### Which of the crystals that contain tungsten has the effective electron mass we need

To find which of 12 crystals that contain tungsten has an effective electron mass within 0.02 mₑ of 0.88 mₑ, I calculated the candidates in turn with GFN1-xTB, using tblite.

The table below lists the band gap of each candidate, which I took from earlier calculations.

| candidate | structure | band gap (eV) |
|---|---|---|
| W4SeS7 | Cm | 1.7 |
| W4TeS7 | Cm | 1.5 |
| W4Se7S | P3m1 | 1.1 |
| W2Mo2TeS7 | P3m1 | 0.5 |
| WSe2 | P6_3/mmc | 1.3 |
| WMoSe4 | P-3m1 | 1.0 |
| WMo3TeS7 | P3m1 | 0.7 |
| W3MoSe2S6 | P3m1 | 0.7 |
| WSeS | P6_3mc | 1.5 |
| W4SeS7 | P3m1 | 1.2 |
| WMoSe6 | P4cc | 0.4 |
| W3MoSe4S4 | P3m1 | 1.0 |

From what we already know about crystals that contain tungsten, a smaller effective electron mass usually comes with a larger band gap. That guided the next pick.

I started with W4TeS7, whose effective electron mass came out at 0.84 mₑ. Too low. Next I took WSe2, whose band gap is smaller (1.3 eV), and got 0.56 mₑ. WSe2 went the wrong way, contrary to what I expected from its band gap. So band gap is only part of the picture, and I continued. As the last result was too low, the search moved to a smaller band gap and took WMo3TeS7 (0.7 eV), giving 0.85 mₑ. As the last result was too low, the search moved to a smaller band gap and took W2Mo2TeS7 (0.5 eV), giving 0.89 mₑ. So this is the crystal I was looking for, and I stopped after four runs.